Which of 12 films with (110) faces that contain copper has a work function of 4.248 eV, within 0.020 eV? I calculate the work function with PBE in SIESTA, one candidate at a time.

For each candidate, the mean nearest-neighbour distance is known from earlier calculations and is given here.

```
candidate	crystal structure	film	mean nearest-neighbour distance (Å)
LiGaCuPTe(110)	–	10 Å, Cu at the surface	2.497
CuSn4(110)	–	8 Å, Sn at the surface	2.702
Al2Cu3Sn10(110)	–	8 Å, Al at the surface	2.651
Mg2CuAu(110)	–	9 Å, Cu at the surface	2.765
Al4Cu2AgPd(110)	–	8 Å, Pd at the surface	2.586
Cu3Au2Sn10(110)	–	8 Å, Au at the surface	2.630
Zn2NiCu(110)	P4/mmm	5.8 Å	2.484
Al2CuAg(110)	–	8 Å, Ag at the surface	2.633
Fe3Ni5Cu2(110)	–	9 Å, Cu at the surface	2.473
Cu(110)	fcc	6.3 Å	2.506
AlCu(110)	P4/mmm	4.1 Å	2.625
TiNiCu(110)	I4mm	11.1 Å	2.483
```

Among films with (110) faces that contain copper, a larger mean nearest-neighbour distance mostly goes with a smaller work function, as earlier results show. This tells me which candidate to try.

1. The first candidate is LiGaCuPTe(110). Its work function comes out as 4.900 eV.
2. To bring the value down, I go to a crystal with a larger mean nearest-neighbour distance: CuSn4(110) (2.702 Å). It gives 3.849 eV.
3. If I draw a straight line through the last two results, the target falls at a mean nearest-neighbour distance of about 2.624 Å. The closest remaining candidate is AlCu(110), at 2.625 Å, and it yields 4.121 eV.
4. A straight line through the last two results puts the target at a mean nearest-neighbour distance of about 2.589 Å. Of the crystals left, Al4Cu2AgPd(110) comes nearest, with 2.586 Å, and it gives 4.242 eV.

That matches the target of 4.248 eV, and I stop after four runs.